The question is at what strain along [0001] under uniaxial stress the density of AlFeBi2O6 (R3) equals 7.83 g/cm³, give or take 0.01 g/cm³. Each run is a MACE-MPA-0 calculation in MACE 0.3.16. Only a fixed set of settings can be run here: 0, +1, +2 and +3 %.

A first run at 0 % comes out at 8.02 g/cm³. We are too high at the moment. Since stretching a crystal usually lowers its density, +1 % is the sensible next step. It comes out at 7.96 g/cm³. A straight line through the last two runs reaches the target at about +3.2 %. The nearest available setting is +3 %, which gives 7.83 g/cm³. That matches 7.83 g/cm³ within the tolerance, so no more runs are needed.